A crystal with the wanted longitudinal speed of sound, picked from crystals of two elements

Which of these 9 crystals of two elements has a longitudinal speed of sound of 3.549 km/s, give or take 0.100 km/s? We work through them one by one with rev-vdW-DF2 runs in CP2K.

From earlier calculations we already know the mean nearest-neighbour distance for every candidate. Here they are:

| candidate | structure | mean nearest-neighbour distance (Å) |
|---|---|---|
| LuZn | CsCl type | 3.00 |
| BSb | zinc blende | 2.29 |
| Au3N | ReO3 type | 2.15 |
| SiC3 | P-4m2 | 1.70 |
| Ag3Au | Cu3Au type | 2.91 |
| CsF | rock salt | 3.02 |
| LuH2 | fluorite | 2.15 |
| Cu3Pt | Cu3Au type | 2.64 |
| Al3Rh | Cu3Au type | 2.74 |

In earlier results for crystals of two elements, those with a larger mean nearest-neighbour distance mostly showed a lower longitudinal speed of sound. So we lean on the mean nearest-neighbour distance when choosing. Run 1 is Cu3Pt, and the longitudinal speed of sound comes out as 4.464 km/s. Since the value exceeds the target, the next candidate is Al3Rh, whose mean nearest-neighbour distance is larger at 2.74 Å. Its result is 6.056 km/s. The result for Al3Rh goes against the guide, so there is more at play than mean nearest-neighbour distance. We keep going. Since the value exceeds the target, the next candidate is CsF, whose mean nearest-neighbour distance is larger at 3.02 Å. Its result is 2.974 km/s. Linear estimate: a mean nearest-neighbour distance of about 2.97 Å. The nearest remaining candidate is LuZn at 3.00 Å, which gives 3.534 km/s. That matches 3.549 km/s within the tolerance, so this is our crystal.